**Adjustment of biaxial strain in the (111) plane to a target density in BaS (rock salt)**

The question is at which biaxial strain in the (111) plane the density of BaS (rock salt) reaches 4.052 g/cm³, within 0.007 g/cm³. It is answered by calculations with PBE in CP2K 2026.2. At settings other than -1.5, -0.75, 0, +0.75 and +1.5 %, no runs could be done.

The calculation at 0 % serves as a starting point and gives 4.127 g/cm³.

The current result is too high, and stretching a crystal usually lowers its density. This fixes the side on which the next setting is chosen. At +0.75 % the calculation gives 4.090 g/cm³.

By a linear estimate based on the last two runs, the target lies at about +1.52 %. The next run is therefore at +1.5 %, with the result 4.055 g/cm³.

Since this value satisfies the tolerance, the search terminates after three runs.